# Locating a wanted bulk modulus among crystals of space group C2/m

Among 11 crystals of space group C2/m, the aim is to find a crystal with a bulk modulus of 48.2 GPa, within 5.0 GPa. The calculations use PBE in VASP 6.6.1 and treat one candidate at a time. The table below collects the mean nearest-neighbour distance of the candidates, as found in earlier calculations.

\begin{tabular}{lr}
\hline
candidate & mean nearest-neighbour distance (Å) \\
\hline
K4AgAuBi2 & 3.2223 \\
Mg4SiGeO8 & 1.8854 \\
NaNiO2 & 2.0230 \\
Sr4MgZnB4O12 & 1.6751 \\
YSc2In2N5 & 2.2877 \\
Hf5NbC6 & 2.2937 \\
Si & 2.3491 \\
Ni3P2Cl2 & 2.3037 \\
Pb6SeS5 & 2.9919 \\
NaLi2Rh3O6 & 2.1026 \\
Al2Ga2SiO8 & 1.8316 \\
\hline
\end{tabular}

Since earlier results for crystals of space group C2/m show that those with a larger mean nearest-neighbour distance mostly have a lower bulk modulus, the mean nearest-neighbour distance of each candidate offered a guide to where its bulk modulus would lie.

For the first candidate, K4AgAuBi2, the calculated bulk modulus is 15.2 GPa. With the value too low, a candidate with a smaller mean nearest-neighbour distance follows. Pb6SeS5, whose mean nearest-neighbour distance is 2.9919 Å, gives 51.6 GPa. The crystal therefore meets the condition, and no further candidates need to be checked.